## Matching a prescribed maximum zone-centre phonon frequency without LO shift within crystals of space group P4/mmm

Which of 9 crystals of space group P4/mmm has a maximum zone-centre phonon frequency without LO shift of 401.38 cm⁻¹, to within 20.00 cm⁻¹? The maximum zone-centre phonon frequency without LO shift is obtained candidate by candidate from SevenNet-0 calculations in SevenNet. The table below lists the candidates together with their known mean atomic mass.

```json
[
  {"candidate": "Cd2Co6CN", "mean atomic mass (u)": 60},
  {"candidate": "Li2TiWO6", "mean atomic mass (u)": 34},
  {"candidate": "KLaSn2O6", "mean atomic mass (u)": 51},
  {"candidate": "K3Nb2SbO9", "mean atomic mass (u)": 38},
  {"candidate": "La6MgInC2", "mean atomic mass (u)": 100},
  {"candidate": "MnFe3Ni12", "mean atomic mass (u)": 58},
  {"candidate": "Ca2TiTaO6", "mean atomic mass (u)": 40},
  {"candidate": "Sc2TiPbO6", "mean atomic mass (u)": 44},
  {"candidate": "NiAg", "mean atomic mass (u)": 83}
]
```

The choice of candidates rests on a trend seen in earlier results for crystals of space group P4/mmm, where a higher mean atomic mass mostly comes with a lower maximum zone-centre phonon frequency without LO shift.

1. K3Nb2SbO9 is taken first and gives 773.40 cm⁻¹.
2. The value lies above the target. The search therefore moves to Cd2Co6CN, with a higher mean atomic mass of 60 u, and obtains 659.37 cm⁻¹.
3. Since the result is too high, NiAg is chosen next for its higher mean atomic mass (83 u). Its calculation yields 214.24 cm⁻¹.

The search ended without a match. The results so far and the rule that guided the search place the wanted crystal at a mean atomic mass between 60 u and 83 u, but none of the untried candidates lies in that range. The closest result was that of NiAg, at 214.24 cm⁻¹.